With SevenNet-l3i5 in SevenNet 0.13.0, the elastic constant C11 of 14 crystals that contain aluminium is calculated in turn to find one within 10.0 GPa of 182.0 GPa.

Earlier calculations give the volume per atom of each candidate:

| candidate | volume per atom (Å³) |
|---|---|
| Al5As2P3 (R3m) | 21.8 |
| AlGaInN3 (I4mm) | 11.3 |
| CrAlFe2 (Heusler) | 11.4 |
| AlNi5As (P4/mmm) | 12.3 |
| Li2TiAl (Heusler) | 15.1 |
| Al3SbAs2 (I-4m2) | 26.0 |
| Al2CuSe4 (spinel) | 21.0 |
| Al2Re (CdI2 type) | 14.1 |
| Al4SeCN2 (I-42m) | 13.2 |
| Al3As2P (I-4m2) | 22.5 |
| Y3Al4GaO12 (R3) | 10.3 |
| Ti3Nb3Al2C4 (P-3m1) | 13.2 |
| Al5Co2Cu3 (P4/mmm) | 12.8 |
| AlGaInSb3 (P3m1) | 32.3 |

Among crystals that contain aluminium, a larger volume per atom mostly goes with lower values of elastic constant C11, according to earlier results. The search uses this. Calculated first, Al2CuSe4 gives 86.0 GPa. Too low. Moving to a smaller volume per atom, the next candidate is Li2TiAl (15.1 Å³), which yields 40.9 GPa. Moving to Li2TiAl took the result away from the target, so the volume per atom is only a rough guide. The search goes on. To bring the result up, Y3Al4GaO12 is calculated next, with a smaller volume per atom of 10.3 Å³. It gives 334.5 GPa. The last two results, joined by a straight line, suggest a volume per atom of about 12.8 Å³. Among the rest, Al5Co2Cu3 (12.8 Å³) is nearest. It gives 186.5 GPa. The search therefore ends here with the crystal sought.